At which share of Sr replaced by Ca does the refractive index of SrSe (rock salt) reach 2.42, within 0.01? Calculations with PBEsol in VASP 6.6.1 are used to find out. The available settings are limited to 0, 25, 75 and 100 %.

At 25 %, the first result is 2.35. Since the result is below the target and one run cannot show the way, the next run is at 0 %. It comes out at 2.33. That moved away from the target. Turning to the other side, the run at 75 % gives 2.40. Using a straight line through the two latest runs, the estimate is about 96 %. The nearest setting available is 100 %. Result: 2.42. This result is within tolerance, and the search is done.